## Finding the share of In replaced by Sc that sets the band gap of YAl2InN4 (P3m1)

At which share of In replaced by Sc does the band gap of YAl2InN4 (P3m1) reach 2.07 eV, within 0.03 eV? Calculations with PBE in VASP answer this. Only the values 0, 33.3, 66.7 and 100 % can be sampled in the calculations.

At 0 %, the first run gives 1.40 eV. Run one used the outermost setting, and the value came out too low. The remaining settings are all on one side. The search moved to 33.3 %. This run gave 1.79 eV.

From a straight line through the last two points, the target lies at about 57 %. The run at 66.7 % gives 1.97 eV. A linear estimate from the last two runs puts the target near 85 %. The closest setting is 100 %. It gives 2.09 eV. The result is within the tolerance, so the search stops. In total we made four runs.

The following table gives all runs above, in the sequence in which they were made.

| share replaced (%) | band gap (eV) |
|---|---|
| 0 | 1.40 |
| 33.3 | 1.79 |
| 66.7 | 1.97 |
| 100 | 2.09 |